The question considered here is which of 14 crystals that contain hafnium has a formation energy of -0.79 eV/atom, within 0.08 eV/atom. The formation energy is calculated for one candidate at a time with SevenNet-0 in SevenNet. The mean atomic mass is already known for each candidate and is listed below:

| candidate | mean atomic mass (u) |
|---|---|
| HfSiSn2O8 (P3m1) | 48 |
| Hf4Ta3NbRe4 (P2/m) | 175 |
| Zr3HfNb2Zn6 (Cmm2) | 86 |
| BaNaHfNbO6 (F-43m) | 53 |
| HfTiCu3 (P4mm) | 83 |
| Hf3O (R-3c) | 138 |
| RbKHfCl6 (F-43m) | 57 |
| ZrHf2Nb2N5 (Immm) | 70 |
| Hf3TaW2N6 (P-6) | 97 |
| HfTiNbN3 (P3m1) | 60 |
| HfSnPb2O6 (I4mm) | 81 |
| ZrHfRe2Si2 (P-62m) | 116 |
| HfN (zinc blende) | 96 |
| Hf2Ta5C7 (I4/mmm) | 96 |

Among crystals that contain hafnium, a higher mean atomic mass has generally gone together with a higher formation energy in earlier results, and the search makes use of this.

The first calculation concerns HfN, and the result is -1.52 eV/atom. A higher mean atomic mass is called for, as the last value was too low. For ZrHfRe2Si2, with a mean atomic mass of 116 u, the calculation gives -0.77 eV/atom. The search thus ends with this crystal, whose value matches the target of -0.79 eV/atom within the tolerance.